Biaxial strain in the (0001) plane at which SiC (P6_3mc) attains the wanted strain normal to the plane

For SiC (P6_3mc), the biaxial strain in the (0001) plane giving a strain normal to the plane of -0.15 % within 0.03 % is located with PBE calculations in VASP. Calculations can be carried out only at -1.5, -0.75, +0.75 and +1.5 %.

At -1.5 %, a value of 0.29 % is obtained.
It is known that a crystal that is stretched in a plane usually gets thinner across it. With the current value too high, +0.75 % was therefore chosen next, and -0.14 % was obtained.
The target of -0.15 % is thus met within the tolerance, and the search is concluded after two runs.